A wanted mean nearest-neighbour distance for TiS2 (Fd-3m) by adjusting the biaxial strain in the (110) plane

Sought: the biaxial strain in the (110) plane that brings the mean nearest-neighbour distance of TiS2 (Fd-3m) to 2.414 Å, within 0.002 Å. Each run uses r2SCAN in VASP. Runs are restricted to -2, -1, 0, +1 and +2 %, and the search is confined to these settings.

At 0 %, the first calculation gives 2.428 Å. It is known that stretching a crystal usually moves its atoms apart. Because the current value is too high, the next run used −2 % and obtained 2.411 Å. The results at −2 % and 0 % bracket the target. A run at −1 % gives 2.419 Å. No available setting meets the tolerance. The target of 2.414 Å falls between the results of the adjacent settings −2 % and −1 %, with −2 % the closer at 2.411 Å. By linear interpolation the target would be reached at about −1.6 %.